Using the unnamed code and PBEsol, we search for the strain along [11-20] under uniaxial stress at which In3Ni2 (P-3m1) reaches a density of 8.839 g/cm³ within 0.006 g/cm³. Calculations are available only at the following settings: -1.6, -0.8, 0, +0.8 and +1.6 %.

To start, we try 0 %, which gives 8.854 g/cm³.
Recall that stretching a crystal usually lowers its density. The value so far being too high, the next run takes +1.6 %, and the result is 8.797 g/cm³.
The results at 0 % and +1.6 % bracket the target. At +0.8 %, in between, we obtain 8.826 g/cm³.
No setting meets the target of 8.839 g/cm³. Its value falls between the results for 0 % and +0.8 %, which are neighbours, but both miss it. Of the two, +0.8 % comes closest at 8.826 g/cm³, and linear interpolation places the target at about +0.43 %.